Dependence of the volume per atom of Co2Ir (P3m1) on the pressure and search for a target value

Runs at different values of the pressure were performed with PBE in VASP in order to bring the volume per atom of Co2Ir (P3m1) to 12.32 Å³, within 0.01 Å³. The set of settings for which runs are possible is limited to 0, 1.5, 3 and 6 GPa.

Starting at 0 GPa, the calculation yields 12.40 Å³. The last value was found to be too high. This points to the side of 3 GPa, because pressure lowers the volume per atom, and a value of 12.25 Å³ was obtained with that setting.

The last two runs define a straight line that meets the target near 1.6 GPa. The closest setting that can be used is 1.5 GPa, which gives 12.32 Å³. The target value, 12.32 Å³, is thus reached within the tolerance, and the search was stopped.